I looked for the biaxial strain in its plane at which the film height of GaInSeS (single layer) hits 3.08 Å (tolerance 0.01 Å), using r2SCAN in VASP. Runs are only available at -0.75, 0, +0.75 and +1.5 %.

I started at 0 % and got 3.14 Å.

Too high, but one run can't show which way to move. A second run at +0.75 %: 3.11 Å.

A linear estimate from the last two runs points to about +1.50 %, so I ran the nearest setting, +1.5 %: 3.08 Å.

That is within the tolerance, so the search stops here.